Which of 10 crystals of space group Cm has an effective electron mass of 0.49 mₑ, within 0.01 mₑ? We calculate the effective electron mass for one candidate at a time, with PBEsol in VASP. Earlier calculations give the minimum direct gap of each candidate. The table lists them.

<table>
<tr><th>candidate</th><th>minimum direct gap (eV)</th></tr>
<tr><td>YGa5N6</td><td>1.783</td></tr>
<tr><td>Mg3ZnCd2Te6</td><td>1.302</td></tr>
<tr><td>AlB5As2P4</td><td>1.327</td></tr>
<tr><td>Al2Ga3Sb3P2</td><td>0.353</td></tr>
<tr><td>Y2AlGaAs4</td><td>0.604</td></tr>
<tr><td>Zn3Cd5Se4S4</td><td>0.684</td></tr>
<tr><td>Zn6TeSe3S2</td><td>1.063</td></tr>
<tr><td>Sc2AlGaS5O</td><td>0.627</td></tr>
<tr><td>Mg3SeS2</td><td>2.882</td></tr>
<tr><td>Y2ZrSiO7</td><td>4.751</td></tr>
</table>

For crystals of space group Cm, earlier results point one way. When the minimum direct gap is larger, the effective electron mass is mostly larger too. That helps decide which candidate to try.

We start with Mg3SeS2. The result is 0.23 mₑ. That is too low. So the next crystal should have a larger minimum direct gap. We pick Y2ZrSiO7, with 4.751 eV. It gives 0.49 mₑ. So the search has found its crystal. It took two runs.